Finding the biaxial strain in the (001) plane that gives VW (Cmmm) a chosen Fermi velocity

The goal is to find the biaxial strain in the (001) plane that gives VW (Cmmm) a Fermi velocity of 5.257 ×10⁵ m/s, within 0.030 ×10⁵ m/s. Calculations with PBEsol in CP2K 2026.2 are used for this. The atomic positions and cells were relaxed with PBE beforehand. The calculations can only be done at -4.5, -3, -1.5 and 0 %.

The first calculation is at 0 %. The result is 4.986 ×10⁵ m/s.

The first result, taken at the outermost setting, was under the target. The search can only move one way from there, so −1.5 % followed, giving 5.008 ×10⁵ m/s.

The result is closer to the target, but not close enough. I continued in the same direction to −4.5 %. There the result is 5.648 ×10⁵ m/s.

The last two runs define a straight line. This line reaches the target at roughly −2.7 %. The run at the nearest setting, −3 %, gives 5.258 ×10⁵ m/s.

The result matches 5.257 ×10⁵ m/s within the tolerance. So the search stops after four runs.